**Reaching a wanted mean nearest-neighbour distance in AlAgSe2 (I-42d): a scan of the share of Se replaced by S**

The question here is which share of Se replaced by S brings the mean nearest-neighbour distance of AlAgSe2 (I-42d) to 2.3851 Å within 0.0050 Å. It is answered with r2SCAN calculations in the unnamed code. The choice is limited to 0, 25, 50, 75 and 100 %, because runs were possible only at these settings.

A first run at 50 % results in 2.3722 Å. The value is too low. Since a single run does not show the direction, a second run follows at 25 %, giving 2.3847 Å. This result, 2.3847 Å at 25 %, lies close enough to 2.3851 Å, and the search stops here.